My goal was a density of states near the Fermi level of 0.548 states/eV per atom for SrNi2As2 (I4/mmm), within 0.005 states/eV per atom, by adjusting the biaxial strain in the (001) plane. I did the calculations in GPAW at the PBEsol level. The atomic positions and cells were taken from a prior PBE relaxation. Any run I do has to be at one of 0, +1, +2 and +3 %, as no other settings are possible.

I started at 0 % and got 0.642 states/eV per atom. The value from my first run was too high, and that run had used the last setting available in that direction. That left one side only, so I tried +1 % and got 0.597 states/eV per atom.

A linear estimate from the two latest runs gives about +2.1 %. The nearest available setting is +2 %, and there the result was 0.564 states/eV per atom. That moved toward the target, though not enough. I continued to +3 % and got 0.549 states/eV per atom. This meets the target of 0.548 states/eV per atom within the tolerance, and I ended the search after four runs.